Target: a volume per atom of 12.09 Å³ for AlInO3 (C2/m), within 0.01 Å³. Variable: strain along [001] under uniaxial stress. Method: MACE-MPA-0+D3(BJ) in MACE 0.3.16. Runs are possible only at the following settings: 0, +1.5, +3 and +4.5 %.

Run 1 is made at 0 %. Result: 11.95 Å³. +3 % is chosen next because the value so far is too low and stretching a crystal usually gives it more volume. It gives 12.09 Å³. With this result inside the tolerance of the target, the search is complete.